The aim is to determine the share of Ru replaced by Mo for which RuSi (WC type) attains a mean nearest-neighbour distance of 2.459 Å, within a tolerance of 0.001 Å. The calculations are carried out in the unnamed code with PBEsol. Calculations are available only at the following settings: 0, 25, 50, 75 and 100 %.

A first calculation at 25 % returns 2.457 Å. The result lies below the target. To establish the direction of the trend, a second run is performed at 75 %, with the result 2.469 Å. The target thus lies between the results at 25 % and 75 %, so the next run is made at 50 %, between the two. It gives 2.459 Å. The search concludes after three runs: at 50 % the 2.459 Å target is met, with 2.459 Å.